For WMoN2 (P3m1), the question is which strain along [0001] under uniaxial stress gives a mean nearest-neighbour distance of 1.991 Å, with a tolerance of 0.002 Å. The runs use r2SCAN in the unnamed code. Calculations are available only at 0, +0.75, +1.5 and +2.25 %.

The calculation at +2.25 %, the first in the series, gives 2.015 Å.

The value found up to this point is too high. Stretching a crystal usually moves its atoms apart, so the search moves to +0.75 %, where the result is 1.992 Å.

Since the value is now within the tolerance, no further runs are needed. The search took two runs in all.